This record asks which of 12 crystals that contain bismuth has a formation energy of -0.363 eV/atom, to within 0.070 eV/atom. The formation energy is calculated for one candidate at a time with PBEsol in GPAW 26.7.0.

The candidates and their volumes per atom, as obtained in earlier calculations, are as follows:

```
candidate     structure  volume per atom (Å³)
Ga4BiSb3           Pmm2                29.323
AgMo2BiO8           I-4                13.081
Cd2Ge2Bi2AsP         P1                28.195
Ba3LaBi2           Immm                40.698
AuPdSnBi           P3m1                22.358
Al2Ga2Bi3As        Fmm2                29.338
CuBiS2              R3m                22.554
BiSbO4            P-4m2                12.694
AgBi2S3Cl        P2_1/m                22.544
BaBiBrO2           I4mm                22.140
Na6BiP            P-6m2                26.842
Rb3Bi             Fm-3m                44.180
```

Among crystals that contain bismuth, a larger volume per atom has mostly gone with a higher formation energy in earlier results. The search used this as a guide.

Starting with Ga4BiSb3, the calculated formation energy is -0.086 eV/atom. To bring the value down, a candidate with a smaller volume per atom is needed. Na6BiP, whose volume per atom is 26.842 Å³, gives -0.337 eV/atom. The search ends with this crystal, whose result is within the tolerance.